# The minimum direct gap across crystals that contain gallium: locating a target value

For 13 crystals that contain gallium, the minimum direct gap is computed candidate by candidate with PBEsol in CP2K until one reaches 1.33 eV within 0.10 eV. Crystal structures were relaxed beforehand with PBE.

The following table lists the known mean atomic mass of each candidate.

<table>
<tr><th>candidate</th><th>mean atomic mass (u)</th></tr>
<tr><td>AlGa4As5 (I-4)</td><td>68.05</td></tr>
<tr><td>ScGa2InN4 (P3m1)</td><td>44.41</td></tr>
<tr><td>Ga3Fe (P4_2/mnm)</td><td>66.25</td></tr>
<tr><td>Ga2O3 (R-3c)</td><td>37.49</td></tr>
<tr><td>GaIn2BP4 (Pm)</td><td>54.26</td></tr>
<tr><td>Y2Sc2GaN5 (I4/mmm)</td><td>40.75</td></tr>
<tr><td>TaGaC2 (R3m)</td><td>68.67</td></tr>
<tr><td>Al3Ga2BN6 (P3m1)</td><td>26.27</td></tr>
<tr><td>Al6GaSb7 (R3m)</td><td>77.42</td></tr>
<tr><td>AlGaBN3 (P3m1)</td><td>24.92</td></tr>
<tr><td>GaAlN2 (Pca2_1)</td><td>31.18</td></tr>
<tr><td>Ga3In3As2P4 (Cm)</td><td>68.95</td></tr>
<tr><td>ScAlGaN3 (I4mm)</td><td>30.61</td></tr>
</table>

Candidates are ordered using a trend found earlier for crystals that contain gallium, in which a higher mean atomic mass mostly goes with a smaller minimum direct gap.

The search starts with Y2Sc2GaN5: 0.20 eV. The result is too low. Next is a crystal with a lower mean atomic mass: AlGaBN3, with 24.92 u. It gives 3.09 eV. A straight line through the last two results places the target at a mean atomic mass of about 34.56 u. The closest remaining candidate is Ga2O3 (37.49 u), which gives 2.39 eV. The search ends without a match. Based on the results so far and the rule guiding the search, the sought crystal should have a mean atomic mass between 37.49 u and 40.75 u, but none of the untried candidates falls in this range. The closest result is that of Ga2O3, with 2.39 eV.